The task is to find which of 11 crystals of space group Pm-3m has a density of 2.7 g/cm³, within 0.4 g/cm³. For this, the density of one candidate after another is calculated with BLYP, using VASP 6.6.1. For all candidates, the mean atomic mass is known in advance. It is given in the table below.

| candidate | mean atomic mass (u) |
|---|---|
| K | 39.10 |
| Cr | 52.00 |
| As | 74.92 |
| Nb | 92.91 |
| CaH4 | 8.82 |
| Pd | 106.42 |
| Pt | 195.08 |
| Pb | 207.20 |
| Rh | 102.91 |
| Sc | 44.96 |
| Mg | 24.30 |

In earlier results for crystals of space group Pm-3m, crystals with a higher mean atomic mass mostly showed a higher density. Candidates are therefore picked with this trend in mind.

1. The first candidate is Nb, for which a density of 7.3 g/cm³ is obtained.
2. The result lies above the target. For this reason K is taken next, as its mean atomic mass is lower (39.10 u). A value of 0.8 g/cm³ is obtained.
3. If a straight line is drawn through the last two results, the target is expected at a mean atomic mass of about 54.83 u. The closest candidate left is Cr (52.00 u), for which 6.5 g/cm³ is obtained.
4. By a linear estimate through the last two points, a mean atomic mass of about 43.40 u would be needed. Of the candidates not yet calculated, Sc comes nearest, at 44.96 u, and its result is 2.8 g/cm³.

This result lies within the tolerance, and the search among the crystals is stopped here after four runs.